The task is to find the biaxial strain in the (001) plane that brings the mean nearest-neighbour distance of ZnGeP2 (I-42d) to 2.3407 Å, within 0.0006 Å. Each run is an AM05 calculation in VASP. Runs are available only at -1.5, -1, -0.5 and 0 %.

The first run, at 0 %, gives 2.3444 Å. So far the value is too high. We know that stretching a crystal usually moves its atoms apart. The search therefore moves to -1 %. The result is 2.3369 Å. Fitting a straight line to the last two runs gives about -0.49 %. So the next run is at -0.5 %. It gives 2.3406 Å. That result is close enough to the target of 2.3407 Å. The search stops here.